**Locating the biaxial strain in the (0001) plane at which MgZnSn2O6 (R3) attains a required minimum direct gap**

We sought the biaxial strain in the (0001) plane at which the minimum direct gap of MgZnSn2O6 (R3) reaches 3.569 eV, within 0.030 eV, using HSE06@PBE calculations in GPAW 26.7.0. The atomic positions and cell parameters used were those obtained from a previous PBEsol relaxation. Runs are available at 0, +1.2, +2.4 and +3.6 % and at no other settings.

At 0 %, the calculated value is 3.880 eV. Since the first run was made at an extreme setting and the value obtained was too high, the remaining settings all lie on one side. Of these, +1.2 % is the next, and it gives 3.745 eV. A straight line through the last two runs reaches the target at about +2.8 %. The nearest available setting is +2.4 %, which gives 3.561 eV. This lies within the tolerance, and the search ends here.